# Crystals that contain niobium selected by their longitudinal speed of sound

Using r2SCAN in the unnamed code, we calculate the longitudinal speed of sound of 17 crystals that contain niobium one at a time until one reaches 5.8 km/s, within 0.1 km/s. As a starting point, the following table gives the volume per atom of each candidate, taken from earlier calculations.

```
candidate      structure  volume per atom (Å³)
TaNbN2                Pc                10.821
Rb2KTa2NbO9         P3m1                13.188
TaNb6             I4/mmm                18.029
NbWSi3Ge            P4mm                14.373
TaNb2        cubic Laves                18.499
ZrNb3N4            P-6m2                10.958
Ta2NbGe3           P-3m1                17.916
TaNbMoP3            P3m1                15.383
TiNbAl2           P4/mmm                16.401
Zr2HfNbN4          P-6m2                11.563
Nb3Al2WC2           P3m1                14.194
NbP            rock salt                16.255
NbMo                Cmmm                16.655
TiNbRhMo           F-43m                15.663
Nb2SiC             P-6m2                13.898
NbIr3         Cu3Au type                14.820
NbP               I4_1md                15.973
```

Within crystals that contain niobium, earlier results link a larger volume per atom to a lower longitudinal speed of sound in most cases, which offers a guide for the search.

Starting with TaNb6, we obtain a longitudinal speed of sound of 4.8 km/s. As the value is too low, the next candidate should have a smaller volume per atom. For TiNbRhMo, with 15.663 Å³, the calculation gives 6.2 km/s. From a linear estimate based on the last two results, the target should lie at a volume per atom near 16.339 Å³. The nearest remaining candidate, TiNbAl2 at 16.401 Å³, gives 6.9 km/s. The result for TiNbAl2 moved away from the target, against the rule of thumb, so the volume per atom is evidently not all that matters. The search continues. Being above the target, this result leads us to Ta2NbGe3, which has a larger volume per atom of 17.916 Å³. The calculation returns 5.0 km/s. The last two results, joined by a straight line, point to a volume per atom of about 17.278 Å³. We take NbMo, whose volume per atom of 16.655 Å³ is closest, and obtain 5.8 km/s. This crystal is therefore the one being looked for, and the search stops.